The task is to find the biaxial strain in the (100) plane at which the mean nearest-neighbour distance of Sc2AlInN4 (I-4m2) reaches 2.1195 Å, within 0.0020 Å. Each run is a PBEsol calculation in CP2K. Runs are available only at the following settings: -0.8, 0, +0.8 and +1.6 %.

A first calculation at 0 % gives 2.1372 Å. The current value is too high. Since stretching a crystal usually moves its atoms apart, the next run uses −0.8 %, which gives 2.1208 Å. That lies within the tolerance, which ends the search.